**Tuning the mean nearest-neighbour distance of TiNbC2 (P4/mmm) by biaxial strain in the (001) plane**

Task: find the biaxial strain in the (001) plane at which the mean nearest-neighbour distance of TiNbC2 (P4/mmm) reaches 2.1501 Å, within 0.0020 Å. Calculations with PBEsol in Quantum ESPRESSO 7.5 answer this. Runs are possible only at 0, +1.5, +3 and +4.5 %.

At 0 %, the first result is 2.1872 Å.

Already at an end of the range, the first run gave a value that is too high. That leaves settings on one side only. Next is +3 %, which gives 2.1618 Å.

A straight line through the last two runs reaches the target near +4.4 %. The nearest available setting is +4.5 %, which gives 2.1502 Å.

Here the search ends, since the result is within the tolerance.